## Matching a wanted basal-plane thermal expansion coefficient at 300 K within a set of crystals with the wurtzite structure

Among 8 crystals with the wurtzite structure, one was sought whose basal-plane thermal expansion coefficient at 300 K came to 5.1 ×10⁻⁶/K, to within 0.1 ×10⁻⁶/K. The candidates were calculated one by one with r2SCAN, using VASP. The Debye temperature of each candidate was known from earlier calculations and is listed in the following table.

| candidate | elastic Debye temperature (K) |
|---|---|
| GaN | 638 |
| AlN | 968 |
| InAs | 246 |
| GaP | 453 |
| InP | 304 |
| GaSb | 265 |
| AlAs | 400 |
| SiC | 1191 |

For crystals with the wurtzite structure, earlier work had found that the basal-plane thermal expansion coefficient at 300 K tended to be smaller when the Debye temperature was higher. This served as a guide in choosing candidates.

Starting with GaP, the calculation gave 4.9 ×10⁻⁶/K. As the value was below the target, AlAs was calculated next, having a lower Debye temperature, 400 K. It gave 4.2 ×10⁻⁶/K. For AlAs, the value moved away from the target rather than toward it. This showed that the Debye temperature did not decide everything, and the search was continued. As the value was below the target, InAs was calculated next, having a lower Debye temperature, 246 K. It gave 5.1 ×10⁻⁶/K. This crystal matched the target, and the search was complete after three runs.